Among 12 crystals that contain silicon, one with a minimum direct gap within 0.10 eV of 2.04 eV is sought. Calculations with PBEsol in VASP are run for one candidate at a time.

For each candidate, the formation energy is already known from earlier calculations:

| candidate | structure | formation energy (eV/atom) |
|---|---|---|
| Zr3Si2O10 | C2/m | −3.053 |
| Zr2HfSiO8 | I-42m | −3.403 |
| Si2N2O | Imm2 | −1.737 |
| HfSiGe2O8 | C2/m | −2.437 |
| Hf2SiSnO8 | Imm2 | −2.850 |
| HfSiO4 | P-42_1m | −3.081 |
| SiO2 | P4_32_12 | −2.884 |
| Si5GeN8 | R-3m | −0.965 |
| Zr2SiGeO8 | Pmmm | −2.691 |
| Mg4Si3GeN8 | P1 | −1.167 |
| ZrSiGeN4 | Pm | −0.815 |
| KAlSi | half-Heusler | 0.364 |

Earlier results for crystals that contain silicon show that those with a higher formation energy mostly have a smaller minimum direct gap. This guides the choice of candidates. A first calculation for Si2N2O yields a minimum direct gap of 4.75 eV. Since the value is above the target, a candidate with a higher formation energy is chosen: KAlSi, at 0.364 eV/atom. Its result is 0.28 eV. A linear estimate from the last two results gives a formation energy of about −0.463 eV/atom. With −0.815 eV/atom, ZrSiGeN4 is the closest of the remaining crystals, and it yields 2.06 eV. This is the crystal that was looked for, so the search ends here.